# Searching among crystals that contain iridium for a set value of formation energy

This search covers 10 crystals that contain iridium. The target is a formation energy of -0.3951 eV/atom, within 0.0200 eV/atom. MACE-MPA-0 calculations in MACE are run for one candidate at a time.

The table below gives the mean nearest-neighbour distance of each candidate, taken from earlier calculations.

| candidate | structure | mean nearest-neighbour distance (Å) |
|---|---|---|
| CuAgPtIr | P3m1 | 2.7106 |
| Pt3Ir5Si4 | P3m1 | 2.4335 |
| CeYIr6B4 | P6/mmm | 2.3476 |
| LaIrSi3 | I4mm | 2.5448 |
| IrO2 | fluorite | 2.1364 |
| Ti2Pt3Ir3B2 | P4mm | 2.1994 |
| TiIr3Ru3Mo | P4mm | 2.7124 |
| Al9AgIrRu | P4mm | 2.6764 |
| TaCo2Ir | P4/mmm | 2.6478 |
| PtIrO4 | Cmmm | 1.9938 |

For crystals that contain iridium, earlier results link the mean nearest-neighbour distance and the formation energy. Where the mean nearest-neighbour distance is larger, the formation energy is mostly higher. This guides the selection. The calculation for Pt3Ir5Si4 comes first. It yields -0.4541 eV/atom. This is too low. A crystal with a larger mean nearest-neighbour distance is next: LaIrSi3, with 2.5448 Å. It gives -0.8658 eV/atom. LaIrSi3 does not follow the rule of thumb. Its result lies further from the target, so other factors besides mean nearest-neighbour distance matter. Since the value is too low, the search moves to a larger mean nearest-neighbour distance: TiIr3Ru3Mo (2.7124 Å), giving -0.3128 eV/atom. From a linear estimate through the last two points, the target lies at a mean nearest-neighbour distance of about 2.6875 Å. Al9AgIrRu, at 2.6764 Å, comes closest and returns -0.2607 eV/atom. The result for Al9AgIrRu runs against the rule. Clearly mean nearest-neighbour distance is not the only factor. To bring the value down, the next candidate is TaCo2Ir, with a smaller mean nearest-neighbour distance of 2.6478 Å. Its result is -0.3881 eV/atom. This is the crystal that was looked for. No further candidates need to be checked.